The biaxial strain in the (0001) plane at which MoSnS4 (P-6m2) attains a given mean nearest-neighbour distance

The biaxial strain in the (0001) plane is sought at which MoSnS4 (P-6m2) has a mean nearest-neighbour distance of 2.492 Å, within 0.002 Å, using calculations with LDA in CP2K. No settings other than -2, -1, 0, +1 and +2 % were accessible to the calculations.

The initial run at 0 % yields 2.481 Å.

The result is too low, and because stretching a crystal usually moves its atoms apart, the search moves to +1 %, where the value is 2.491 Å.

With this value inside the tolerance, no further runs are needed.